The mean nearest-neighbour distance of HfO2 (P2_1/c) should come to 2.0659 Å, within 0.0009 Å. I searched for the share of Hf replaced by Zr that does this, using PBEsol in VASP. We can only run it at 0, 25, 50, 75 and 100 %.

The starting point was 75 %, which gave 2.0796 Å. That was above the target, and one run can't show the direction. A second run at 100 % gave 2.0842 Å. From the last two runs, a linear estimate gives roughly 1 %. So I ran 0 %, the nearest setting. That gave 2.0653 Å. This lies within the tolerance of the target. The search took three runs.